Screening crystals with the Heusler structure that contain platinum for a target elastic constant C11

We sought which of 10 crystals with the Heusler structure that contain platinum has an elastic constant C11 of 146 GPa, within 8 GPa, calculating the elastic constant C11 one candidate at a time with PET-OMat-S in UPET. The formation energy of each candidate is known from earlier calculations and is listed in the following table.

| candidate | formation energy (eV/atom) |
|---|---|
| Ti2VPt | −0.514 |
| Ti2NbPt | −0.549 |
| NbCo2Pt | −0.161 |
| Al2NiPt | −0.813 |
| FeCoPt2 | −0.006 |
| Ti2CrPt | −0.530 |
| CuAgPt2 | 0.090 |
| LiIn2Pt | −0.515 |
| Ti2PtMo | −0.641 |
| TiAl2Pt | −0.621 |

In earlier results for crystals with the Heusler structure that contain platinum, crystals with a higher formation energy mostly had a lower elastic constant C11, which guides the selection here.

A first calculation for Ti2VPt gives 228 GPa.

The value lies above the target, and the next candidate, NbCo2Pt, has a higher formation energy of −0.161 eV/atom. It yields 179 GPa.

On a linear estimate from the two most recent results, the target corresponds to a formation energy near 0.077 eV/atom. The closest remaining candidate is CuAgPt2, at 0.090 eV/atom. Its result is 143 GPa.

Since this lies within the tolerance, this crystal is the one that was looked for, and three runs were needed in all.